**Choice of strain along [11-20] under uniaxial stress for a target mean nearest-neighbour distance of AlBPN (P-6m2)**

The mean nearest-neighbour distance of AlBPN (P-6m2) should reach 1.8232 Å, within 0.0003 Å. The strain along [11-20] under uniaxial stress needed for this is found by PBE+D3(BJ) calculations in VASP. Results can be obtained for -2, -1, 0, +1 and +2 %, but not for intermediate or other settings.

The run at +1 % comes first and gives 1.8242 Å.

The value so far is too high. Since stretching a crystal usually moves its atoms apart, the next setting is -1 %, which gives 1.8149 Å.

Since the target falls between the runs at -1 % and +1 %, the next run is at 0 %, giving 1.8225 Å.

None of the available settings meets the target. The results for 0 % and +1 %, which are neighbours, enclose 1.8232 Å but both lie outside the tolerance. Of the two, 0 % is closer, with 1.8225 Å. Linear interpolation gives an estimate of about +0.4 %.

All runs so far, in chronological order:

```
strain (%)	mean nearest-neighbour distance (Å)
1	1.8242
-1	1.8149
0	1.8225
```